Calculations with G0W0@HSE06 in VASP are made for one candidate after another, to find which of 15 crystals of three elements has a minimum direct gap of 5.20 eV within 0.20 eV. The crystal structures had been relaxed beforehand with a different method, r2SCAN.

The following table lists the mean atomic mass of each candidate, which is already known.

| candidate | structure | mean atomic mass (u) |
|---|---|---|
| NaIrS2 | P-3m1 | 69.8 |
| GaAlN2 | R-3m | 31.2 |
| KIrS2 | P-3m1 | 73.9 |
| CaTiO3 | R3c | 27.2 |
| GaInN2 | R-3m | 53.1 |
| SrZrN2 | R-3m | 51.7 |
| ZrHf3O8 | Amm2 | 62.9 |
| LiAlSe2 | I-42d | 48.0 |
| ScGa3C3 | P6_3/mmc | 41.5 |
| CaMoO4 | I4_1/a | 33.3 |
| In2TeSe | Fmmm | 109.1 |
| MgHfN2 | P3m1 | 57.7 |
| SrTiO3 | R3c | 36.7 |
| ZnSnAs2 | P-4m2 | 83.5 |
| MgZrN2 | P3m1 | 35.9 |

Previous calculations on crystals of three elements show a tendency for the minimum direct gap to be smaller when the mean atomic mass is higher, and this informs the selection.

Starting with ScGa3C3, the result is 2.63 eV. As the value is below the target, CaTiO3 is tried next, having a lower mean atomic mass (27.2 u). It yields 5.09 eV. With the target at 5.20 eV, this result is close enough, and the search concludes with this crystal.